# Finding the share of O replaced by N that gives AlGaO3 (Cm) a wanted lattice parameter a

Our aim is to tune the share of O replaced by N until the lattice parameter a of AlGaO3 (Cm) equals 12.274 Å within 0.004 Å, with every step computed using PBE in VASP. Runs can be made at 0, 5.56, 8.33 and 16.67 %, but not at values in between or beyond these.

We begin at 5.56 %, where the calculation yields 12.258 Å. The value so far lies below the target. Since one run cannot show the direction to go, we try 16.67 % next and obtain 12.301 Å. A linear estimate from the last two runs places the target at roughly 9.7 %, so the next run is at the nearest available setting, 8.33 %. It gives 12.272 Å. This meets the target of 12.274 Å within the tolerance, and so the search is finished.